### Finding the strain along [010] under uniaxial stress at which Ni3PdSi3Ge (Pm) reaches a target transverse strain

We seek the strain along [010] under uniaxial stress at which the transverse strain of Ni3PdSi3Ge (Pm) reaches 0.4 % within 0.1 %, using calculations with PBE in VASP. Calculations are available only at -2, -1, +1 and +2 %.

The calculation at +1 % comes first and gives -0.5 %. The current value is too low, and a crystal that is stretched in one direction usually shrinks across it. Accordingly, -2 % is tried next and yields 0.9 %. A linear estimate from the last two runs puts the target at about -0.9 %. The nearest setting available is -1 %, which gives 0.4 %. This meets the target within tolerance, which ends the search.